This search covered 16 crystals of three elements and sought a shear modulus of 34 GPa, within 6 GPa. Each candidate was calculated individually with PET-OMAD-S using UPET.

The volume per atom of each candidate, known from earlier calculations, is listed below.

| candidate | structure | volume per atom (Å³) |
|---|---|---|
| Hg3PbSe4 | P-43m | 31.117 |
| ZrTi3Ge2 | I4mm | 16.752 |
| CdSnP2 | I-42d | 25.048 |
| W4Si3Ge5 | Imm2 | 14.330 |
| TaMoC2 | P-3m1 | 10.785 |
| Mg3Cu3As4 | P-43m | 19.587 |
| Al3Rh2Ru | P-3m1 | 13.068 |
| Zn3Cu2Au7 | P-62m | 15.482 |
| Sr6TiO8 | Fm-3m | 16.441 |
| Ta2Pd5Ir5 | P2/m | 14.651 |
| Cd5Se4S | R3m | 27.434 |
| LiGa2Ir | Heusler | 13.584 |
| TaNb3P4 | Pmm2 | 15.540 |
| GaInSb2 | Cm | 31.468 |
| MoSiC2 | P6_3mc | 11.442 |
| TaNb2C3 | P-3m1 | 11.003 |

Earlier results for crystals of three elements showed that those with a larger volume per atom mostly had a lower shear modulus. This trend guided the choice of candidates.

We began with W4Si3Ge5, which gave 149 GPa.

The value lay above the target, and the search moved to a larger volume per atom. The candidate Cd5Se4S, with a volume per atom of 27.434 Å³, gave 15 GPa.

A linear estimate from the last two results indicated a volume per atom of about 25.576 Å³. The nearest remaining candidate, CdSnP2 (25.048 Å³), yielded 30 GPa.

The result met the target of 34 GPa within the tolerance, and this crystal was taken as the one sought.